### The ionisation energy of films that contain indium: a search for a target value

Among 11 films that contain indium, which one has an ionisation energy of 5.88 eV, within 0.05 eV? To answer this, we calculate the ionisation energy with LDA in VASP 6.6.1, one candidate after another. The geometries were not relaxed with the same method. They had been relaxed with r2SCAN in advance.

For each candidate, the band gap has already been calculated. We collect these values here.

| candidate | crystal structure | film | band gap (eV) |
|---|---|---|---|
| In2AsP(11-20) | R3m | 8.5 Å | 0.9 |
| GaIn2Sb3(010) | Imm2 | 13.5 Å | 0.2 |
| Al2Ga3InSb6(010) | Cm | 19.7 Å | 0.4 |
| ScIn2N3(100) | Cmc2_1 | 16.0 Å | 1.1 |
| ScInO3(0001) | R-3 | 19.1 Å | 2.9 |
| Al2In3As5(11-20) | R3m | 8.4 Å | 1.1 |
| Al3InBAs5(11-20) | R3m | 7.9 Å | 0.9 |
| GaInBiAs(11-20) | R3m | 13.2 Å | 0.2 |
| Na3In2CoO6(010) | C2/m | 9.4 Å | 0.5 |
| Al2In2P3N(11-20) | P3m1 | 9.6 Å | 0.7 |
| RbInTe2(101) | I4/mcm | 11.3 Å | 1.3 |

Among films that contain indium, a larger band gap mostly goes with a higher ionisation energy. We use this to guide the search. First, GaIn2Sb3(010) is calculated. Its ionisation energy is 4.63 eV. Too low. We move to a larger band gap and select RbInTe2(101), with 1.3 eV. There the value is 4.89 eV. The value is too low. A larger band gap is called for, so ScInO3(0001) comes next (2.9 eV). The result is 6.47 eV. The search ends here without a match. The results so far, together with the rule that guided the search, place the wanted crystal at a band gap between 1.3 eV and 2.9 eV. None of the untried candidates lies in that range. The closest result was that of ScInO3(0001), at 6.47 eV.